Finding a crystal with a required transverse speed of sound among crystals with the cubic perovskite structure that contain oxygen

Our question is which of 12 crystals with the cubic perovskite structure that contain oxygen has a transverse speed of sound equal to 2.41 km/s, within a tolerance of 0.04 km/s. We answer it by calculating one candidate at a time, with PBEsol in GPAW 26.7.0.

Before we begin, it is helpful to see the volume per atom of each candidate. The values in the table come from earlier calculations.

```
candidate	volume per atom (Å³)
BaNbO3	13.52
CsNbO3	13.74
ZrGeO3	13.58
BaSnO3	14.02
TlBiO3	15.19
SrSnO3	13.35
SrTiO3	11.86
BaTiO3	12.63
SrHfO3	13.93
KBiO3	14.82
SrFeO3	11.03
BaVO3	12.01
```

For crystals with the cubic perovskite structure that contain oxygen, earlier results suggest a simple rule: where the volume per atom is larger, the transverse speed of sound is mostly lower. We let this rule guide the search.

1. A first calculation is made for BaNbO3. The result is 3.78 km/s.
2. We are above the target, so we look for a larger volume per atom. The choice falls on TlBiO3, with 15.19 Å³, which gives 2.39 km/s.

Since the value lies within the tolerance, this is the crystal we set out to find. In total the search required two runs.